One at a time, 9 crystals of space group C2/m are calculated with vdW-DF2 in SIESTA 5.4.2 until one gives a band gap of 1.9 eV within 0.1 eV. All structures had previously been relaxed at the PBEsol level. The mean atomic mass of each candidate is already known and listed below.

| candidate | mean atomic mass (u) |
|---|---|
| HfSiGe2O8 | 39.99 |
| NaLiY2Se4 | 65.45 |
| ZrSiGe2O8 | 32.71 |
| SiGe2SnO8 | 35.00 |
| Co4Ni | 58.89 |
| AlGaO3 | 28.94 |
| In2Ge2O7 | 44.26 |
| AlCdIr4B4 | 95.15 |
| AlInIr4B4 | 95.39 |

Guided by earlier results for crystals of space group C2/m, in which a higher mean atomic mass mostly accompanies a smaller band gap, the search picks candidates accordingly.

Starting with Co4Ni yields 0.0 eV.

Since the value is too low, AlGaO3 is tried next, having a lower mean atomic mass of 28.94 u. It yields 3.5 eV.

From a straight line through the two latest points, the target lies near a mean atomic mass of 42.63 u. We calculate In2Ge2O7, at 44.26 u, and obtain 1.8 eV.

The result matches the target of 1.9 eV, so this crystal is the one sought.